# SrHf5 (P2/m): finding the strain along [010] under uniaxial stress that gives a wanted density

The question is which strain along [010] under uniaxial stress gives SrHf5 (P2/m) a density of 11.16 g/cm³, within 0.01 g/cm³. It was answered by calculations with PBEsol in VASP. Calculations are available only at the following settings: 0, +0.75, +1.5 and +2.25 %.

The first run, at +0.75 %, gives 11.24 g/cm³. The value so far is too high. Since stretching a crystal usually lowers its density, the next setting to try is +2.25 %, which gives 11.16 g/cm³. That meets the target within the tolerance, which ends the search after two runs.